Selecting films that contain silicon by density of states near the Fermi level

Target: a density of states near the Fermi level of 0.682 states/eV per atom (within 0.020 states/eV per atom) among 10 films that contain silicon. Candidates are calculated one at a time with PBE using Quantum ESPRESSO.

The table lists the mean nearest-neighbour distance of every candidate, taken from earlier calculations.

| candidate | crystal structure | film | mean nearest-neighbour distance (Å) |
|---|---|---|---|
| CoNiIrSi6(100) | I4mm | 5.8 Å | 2.31 |
| TiPtSi2(010) | Pmn2_1 | 11.3 Å | 2.51 |
| CoAuSi4(11-20) | R-3m | 7.8 Å | 2.32 |
| HfTaSi(110) | Fmmm | 6.7 Å | 2.66 |
| SnGeSiC(11-20) | P3m1 | 5.6 Å | 2.06 |
| Ta2WSi6(001) | – | 13 Å, Ta at the surface | 2.55 |
| ZrPtSi2(100) | Pmn2_1 | 4.1 Å | 2.52 |
| TiSi(010) | Pnma | 3.6 Å | 2.49 |
| PdPtSiGe(100) | Pmn2_1 | 3.6 Å | 2.44 |
| ZrTiSi2(010) | Pmc2_1 | 15.5 Å | 2.53 |

The candidates are films that contain silicon. Earlier results for films that contain silicon indicate that a larger mean nearest-neighbour distance mostly comes with a higher density of states near the Fermi level, and this guides which candidate is tried. ZrPtSi2(100) comes first and gives 0.490 states/eV per atom. The result falls short of the target. Next is Ta2WSi6(001), whose mean nearest-neighbour distance is larger at 2.55 Å, and it gives 0.580 states/eV per atom. Below target, so a larger mean nearest-neighbour distance is needed. HfTaSi(110), at 2.66 Å, gives 0.996 states/eV per atom. No untried candidate has a mean nearest-neighbour distance between 2.55 Å and 2.66 Å, the interval indicated by the search rule and the results obtained. The search stopped after three runs. Closest value: 0.580 states/eV per atom, for Ta2WSi6(001).